**Matching a target band gap within crystals that contain tin**

We search 13 crystals that contain tin for a band gap of 0.50 eV within 0.07 eV, computing one candidate at a time with r2SCAN in GPAW 26.7.0. For each candidate we already know the formation energy from previous calculations, as the table shows.

```
candidate            formation energy (eV/atom)
CdMoSnO6 (P312)                          −1.752
HfSnS4 (I2_12_12_1)                      −1.007
GeSn (R-3m)                               0.126
CdSnSe2 (P4/mmm)                         −0.511
Si8GeSn3 (C2)                             0.118
SiGe4Sn (P2_1)                            0.043
Ge12SnC3 (Pm)                             0.456
HgSnTeS (P4/mmm)                         −0.152
Mg2ZrSnO6 (Fm-3m)                        −2.238
ZnSn2O3 (Cmm2)                           −1.287
CsRbSnI5Br (Imm2)                        −1.269
GeSnSeS3 (Ima2)                          −0.348
Ge2Sn3C3 (R3m)                            0.740
```

For crystals that contain tin, previous calculations show that formation energy and band gap mostly move in opposite directions. A higher formation energy thus points to a smaller band gap, and we choose accordingly.

1. For CdSnSe2, the first candidate, you obtain 0.00 eV.
2. The result lies below the target. You move to a lower formation energy and pick CsRbSnI5Br (−1.269 eV/atom), which yields 0.51 eV.

The value is close enough to 0.50 eV, so this crystal is the answer.